## The biaxial strain in the (0001) plane at which MgHf2ZnO6 (R3) attains a prescribed density

The density of MgHf2ZnO6 (R3) is to be brought to 8.066 g/cm³, within 0.010 g/cm³, by choosing the biaxial strain in the (0001) plane. Calculations use PET-OMAD-S in UPET. Only the settings -2.4, -1.6, -0.8 and 0 % are available for calculation.

Starting at 0 %, the result is 7.923 g/cm³.

The search has so far given a value that is too low. We used the fact that stretching a crystal usually lowers its density to choose the next setting. That setting is -0.8 %. The result is 7.999 g/cm³.

The last two runs, joined by a straight line, point to about -1.51 %. The closest available setting, -1.6 %, gives 8.070 g/cm³.

This result matches the target of 8.066 g/cm³ within the tolerance. The search ends here, after three runs.